This entry determines the biaxial strain in the (001) plane at which the mean nearest-neighbour distance of HfRh3 (Cu3Au type) reaches 2.71 Å, within 0.01 Å, using rev-vdW-DF2 calculations in CP2K 2026.2. Calculations are available only at the following settings: -3.6, -2.4, -1.2 and 0 %.

Starting at -1.2 % yields 2.75 Å. The value so far is too high. Since stretching a crystal usually moves its atoms apart, the next setting is -2.4 %, on the side this points to. It gives 2.71 Å. That result meets the target of 2.71 Å within the tolerance, so no further runs are needed.